Search among crystals that contain phosphorus for a target minimum direct gap

We search 10 crystals that contain phosphorus for a minimum direct gap of 0.73 eV within 0.03 eV. The minimum direct gap of each candidate is calculated separately with PBEsol in GPAW. The geometries used here come from an earlier relaxation with PBE.

Below, each candidate is listed with its known mean atomic mass.

```
candidate          mean atomic mass (u)
B4SbP3 (P-43m)                    32.24
Ga3As2P (I-4m2)                   65.00
Al4Ga4As3P5 (Cm)                  47.90
AlGaBP3 (C222_1)                  33.41
Li6LaYP4 (P2/m)                   32.78
Ga8As7P (Cm)                      69.58
NaLiNbPS6 (R3)                    34.62
AlInAsP (P-4m2)                   61.92
Li2NbPS6 (R3)                     33.01
Na5SrCaP3 (I-4m2)                 33.56
```

Among crystals that contain phosphorus, a higher mean atomic mass mostly goes with a smaller minimum direct gap. This is known from earlier results. We use it to choose the next candidate.

Candidate 1 is Ga8As7P. Its minimum direct gap is 0.30 eV.

The result is below the target. A lower mean atomic mass is chosen next: Al4Ga4As3P5, with 47.90 u, which gives 1.26 eV.

A linear estimate from the last two results places the target near a mean atomic mass of 59.87 u. The closest remaining candidate is AlInAsP, at 61.92 u, which gives 0.77 eV.

A straight line through the last two results puts the target at a mean atomic mass of about 63.06 u. Of the remaining candidates, Ga3As2P comes nearest, with 65.00 u. It gives 0.57 eV.

The search ended without a match after four runs. Based on the results so far and the search rule, the sought crystal should have a mean atomic mass between 61.92 u and 65.00 u. None of the untried candidates falls in this range. The closest result was that of AlInAsP, with 0.77 eV.